The biaxial strain in the (001) plane required for MgAl2Se2S2 (I4_1md) to have a minimum direct gap of 1.728 eV, within a tolerance of 0.020 eV, is found through a series of PBEsol calculations in GPAW. Runs can be carried out at 0, +1.2, +2.4 and +3.6 %, and at no other setting.

At +1.2 %, the initial run gives 1.614 eV. The result lies below the target. Since one run alone does not indicate the direction, a second run follows at 0 %, giving 1.726 eV. The target of 1.728 eV is thereby met within the tolerance, and the search ends after two runs.